Target: work function of 4.49 eV, tolerance 0.04 eV. Candidates: 11 films with (11-20) faces that contain platinum. Method: PBE. Program: the unnamed code. Calculations are made one candidate at a time.

For each candidate, the mean nearest-neighbour distance from earlier calculations is as follows.

\begin{tabular}{lrrr}
\hline
candidate & crystal structure & film & mean nearest-neighbour distance (Å) \\
\hline
FeNi4Pt2(11-20) & R-3m & 6.6 Å & 2.46 \\
Co2NiPt3(11-20) & – & 8 Å, Ni at the surface & 2.57 \\
Cu3AgPt(11-20) & R3m & 8.2 Å & 2.53 \\
Al3Ni2Pt2Ru3(11-20) & – & 8 Å, Ru at the surface & 2.43 \\
LuScPt2Bi2(11-20) & R3m & 7.0 Å & 2.78 \\
CoPt(11-20) & R-3m & 4.1 Å & 2.50 \\
Al3Ni2Pt2Ge3(11-20) & – & 8 Å, Ge at the surface & 2.47 \\
CoNi2PtSi6Ge2(11-20) & – & 8 Å, Pt at the surface & 2.36 \\
PdPtF6(11-20) & R-3 & 5.3 Å & 1.93 \\
CuPt(11-20) & R-3m & 6.8 Å & 2.59 \\
Ba2AuPtAs2(11-20) & P-6m2 & 6.7 Å & 2.76 \\
\hline
\end{tabular}

Earlier results for films with (11-20) faces that contain platinum show that those with a larger mean nearest-neighbour distance mostly have a smaller work function. This guides the choice of candidates.

For Ba2AuPtAs2(11-20), the first crystal calculated, the work function comes out as 3.37 eV. To raise the result, Cu3AgPt(11-20) is chosen, whose mean nearest-neighbour distance is smaller (2.53 Å). Its value is 4.47 eV. The result agrees with the target of 4.49 eV within the tolerance. This crystal is therefore the one sought, found after two runs.